A series of r2SCAN calculations with VASP 6.6.1 was used to identify the strain along [100] under uniaxial stress at which the volume per atom of ZnGeN2 (Pna2_1) comes to 11.48 Å³, within 0.01 Å³. Calculations are available only at the following settings: 0, +0.75, +1.5 and +2.25 %.

The search started at 0 % with a result of 11.39 Å³. It is known that stretching a crystal usually gives it more volume. As the value so far was too low, the search moved to +1.5 %, where the result was 11.48 Å³. This agrees with the target of 11.48 Å³ within the tolerance, and the search ends after two runs.